# Target in-plane stress of ScRu (CsCl type): search over biaxial strain in the (001) plane

Sought: the biaxial strain in the (001) plane that gives ScRu (CsCl type) an in-plane stress of 2.0 GPa, within 0.3 GPa. All runs were made with PBEsol in the unnamed plane-wave code. No settings other than -1, -0.5, +0.5 and +1 % were considered in the calculations.

The first run, at +0.5 %, gives 1.4 GPa.

The next run used +1 %, which gave 2.7 GPa. This setting was chosen on the side indicated by physics, since more stretching needs more tensile stress and the preceding value was too low.

The closest result, 1.4 GPa, was obtained with +0.5 %, but it lies outside the tolerance, as does the result for the other neighbouring setting. Of the two settings, +0.5 % and +1 %, neither reaches 2.0 GPa, which lies between their results. Linear interpolation gives about +0.73 %.